Goal: the biaxial strain in the (0001) plane where GaIn5P6 (P3m1)'s band gap comes to 0.488 eV, within 0.010 eV. Calculations are done with PBEsol in VASP. Runs are possible only at -2, -1, 0, +1 and +2 %.

Start at 0 %. The result is 0.433 eV. The result is too low. To find which way to go, the next run is at +2 %. It gives 0.310 eV. Draw a straight line through the last two results. It meets the target near -0.9 %. So the next run is at -1 %, which gives 0.488 eV. That is close enough. The search took three runs.

The table below lists all runs in the order in which they were made.

| strain (%) | band gap (eV) |
|---|---|
| 0 | 0.433 |
| 2 | 0.310 |
| -1 | 0.488 |